The density we want: a search through crystals that contain ruthenium

The task is to find, among 16 crystals that contain ruthenium, one whose density is 13.9 g/cm³, within 0.3 g/cm³. I calculate candidates one by one with PET-OMAD-S in UPET 0.3.1. The table below lists the mean atomic mass of each candidate, which is already known.

| candidate | mean atomic mass (u) |
|---|---|
| Zr2Nb2RuN5 (R3m) | 53.9 |
| IrRu3 (P3m1) | 123.9 |
| RuSO (Cmmm) | 49.7 |
| Al7Cu3Ir2Ru2 (P4mm) | 69.0 |
| HfRu (CsCl type) | 139.8 |
| MgRu (P4/mmm) | 62.7 |
| GaRu3Ge2 (P6_3/mmc) | 86.4 |
| SrCaRu4P4 (Cmmm) | 65.6 |
| Ru2SiGe (P3m1) | 75.7 |
| Al4CoRu3 (Im-3m) | 58.8 |
| GaRu3 (P6_3/mmc) | 93.2 |
| LaYRu6B4 (P6/mmm) | 73.1 |
| RhRu5 (Pmm2) | 101.4 |
| Ru3WO8 (R-3) | 51.3 |
| Ga2Ru (Fddd) | 80.2 |
| GaRu3Ge2 (P-6m2) | 86.4 |

For crystals that contain ruthenium, earlier results show the mean atomic mass and the density mostly rising together. I use this to pick the next candidate.

My first calculation is for GaRu3Ge2 (P-6m2) and gives 8.8 g/cm³. Since the result lies below the target, I pick HfRu, whose mean atomic mass is higher at 139.8 u. It gives 14.1 g/cm³. This meets the target 13.9 g/cm³ within the tolerance, and the search ends with this crystal.